# Target minimum optical phonon frequency among crystals of space group Pmm2 that contain silicon

Among 9 crystals of space group Pmm2 that contain silicon, we look for one with a minimum optical phonon frequency of 77.40 cm⁻¹ within 2.00 cm⁻¹. The minimum optical phonon frequency is calculated for one candidate at a time with PBEsol in the unnamed plane-wave code.

We list the mean nearest-neighbour distance of the candidates in the table below. The values are taken from earlier calculations.

| candidate | mean nearest-neighbour distance (Å) |
|---|---|
| Ta2SiC | 2.342 |
| Ti2TaMoSi4 | 2.595 |
| Si5Sn3 | 2.470 |
| HfTi2WSi4 | 2.622 |
| Ti2NbMoSi4 | 2.606 |
| Ni2SiGe | 2.337 |
| Ti2VWSi4 | 2.560 |
| TiWSiC | 2.276 |
| VWSiC | 2.216 |

We rely on a trend found in earlier results for crystals of space group Pmm2 that contain silicon. A larger mean nearest-neighbour distance there mostly comes with a lower minimum optical phonon frequency. This trend informs which candidate to try. The search starts with Ni2SiGe, which gives 142.18 cm⁻¹. Too high a result calls for a larger mean nearest-neighbour distance. The candidate HfTi2WSi4, at 2.622 Å, gives 69.11 cm⁻¹. A linear estimate from the last two results places the target near a mean nearest-neighbour distance of 2.590 Å. The closest remaining candidate is Ti2TaMoSi4, at 2.595 Å, which gives 82.29 cm⁻¹. Drawing a straight line through the last two results gives a mean nearest-neighbour distance near 2.605 Å. Ti2NbMoSi4, with a mean nearest-neighbour distance of 2.606 Å, is the nearest candidate left and yields 77.37 cm⁻¹. The result agrees with the target of 77.40 cm⁻¹ within the tolerance. This crystal is the one looked for.